Searching crystals of two elements for a given Sommerfeld coefficient

Target: a Sommerfeld coefficient of 7.836 mJ/(K²·mol of atoms), give or take 0.200 mJ/(K²·mol of atoms). Candidates: 12 crystals of two elements. Method: PBEsol+DMFT in w2dynamics, one crystal per run. The geometries come from an earlier relaxation with r2SCAN, not from the method used for the values. The DMFT results are for the paramagnetic state at 600 K. From earlier calculations, the quasiparticle mass enhancement of each candidate is already known:

```
candidate           mass enhancement
MoAs2 (C2/m)                   1.080
Ti3In (Cu3Au type)             1.322
TiSi2 (Cmcm)                   1.099
CrCo5 (Amm2)                   1.806
TaRh3 (Cu3Au type)             1.127
Nb4Sn3 (I4/mmm)                1.114
Fe2Se3 (R-3c)                  1.661
TiB2 (P6/mmm)                  1.086
NiPt3 (Cu3Au type)             1.742
Ta3Mo (Cmcm)                   1.021
VN (WC type)                   1.229
RuW (Cmmm)                     1.056
```

The choice is guided by earlier results for crystals of two elements, in which a larger quasiparticle mass enhancement mostly meant a larger Sommerfeld coefficient. The first run, for TaRh3, gives 1.320 mJ/(K²·mol of atoms). The result is below the target, so we move to a larger quasiparticle mass enhancement. CrCo5 has 1.806 and gives 7.755 mJ/(K²·mol of atoms). So this is the crystal we were looking for.